The aim is to set the strain along [001] under uniaxial stress so that AlFeCo2 (Heusler) reaches a Fermi velocity of 6.047 ×10⁵ m/s, to within 0.005 ×10⁵ m/s. Calculations with PBEsol in FLEUR are used for this. The structures were relaxed beforehand with r2SCAN. We can only run the calculations at -3.6, -2.4, -1.2 and 0 %.

To begin, we take -3.6 %. This yields 5.716 ×10⁵ m/s. Starting at an extreme setting gave a value that was too low. Only one direction is now open. The next run uses -1.2 % and returns 6.037 ×10⁵ m/s. Right direction, too small a step. The next run is at 0 %, further on, and gives 6.064 ×10⁵ m/s. Here no setting is good enough. The target, 6.047 ×10⁵ m/s, lies between the results for -1.2 % and 0 %, which are neighbours. Both are outside the tolerance. Of the two, -1.2 % comes closest with 6.037 ×10⁵ m/s. Interpolating linearly, the target would be reached at about -0.8 %.